Candidates for a target formation energy among crystals of space group P4/mmm

Target: a formation energy of -2.2345 eV/atom, within 0.0900 eV/atom, among 17 crystals of space group P4/mmm. Each candidate is calculated separately with PBE in SIESTA.

The candidates and their mean nearest-neighbour distance, taken from earlier calculations:

| candidate | mean nearest-neighbour distance (Å) |
|---|---|
| NbRh | 2.803 |
| FePd | 2.692 |
| CaCd2PbO4 | 2.323 |
| NbIr | 2.814 |
| Na4Cd2CS2 | 2.632 |
| ZrTaPb2O6 | 2.215 |
| SrLi4Se2Br2 | 2.654 |
| MgCdS2 | 2.704 |
| SrCoSO2 | 2.215 |
| Ca2NbBiO6 | 2.236 |
| LaH2F | 2.316 |
| Cu2RuMo | 2.581 |
| TiNbPb2O6 | 2.157 |
| LaYGa2O6 | 2.097 |
| Al5PtW2 | 2.738 |
| Ta2CoRu | 2.693 |
| TiTaC2 | 2.199 |

Earlier results for crystals of space group P4/mmm show that those with a larger mean nearest-neighbour distance mostly have a higher formation energy. This guides the choice of candidates.

First, LaH2F is calculated, giving -1.5251 eV/atom. The value is above the target. The next candidate, LaYGa2O6, has a smaller mean nearest-neighbour distance (2.097 Å) and gives -2.5569 eV/atom. A straight line through the last two results puts the target at a mean nearest-neighbour distance of about 2.165 Å. Of the remaining candidates, TiNbPb2O6 comes nearest (2.157 Å). It gives -2.3130 eV/atom. With a deviation from -2.2345 eV/atom inside the tolerance, this crystal is the one sought.